We look for the pressure at which the lattice parameter a of Si2N2O (Cmc2_1) reaches 8.8314 Å within 0.0200 Å, and answer this with PET-OMAD-S calculations in UPET. Only the settings 0, 4, 8 and 16 GPa are open to calculation.

Our first run uses 0 GPa and returns 8.9220 Å. The value so far is too high. Since pressure usually shortens the lattice parameters, the next run moves to 4 GPa, which gives 8.8331 Å. The value falls within the tolerance, and the search concludes here.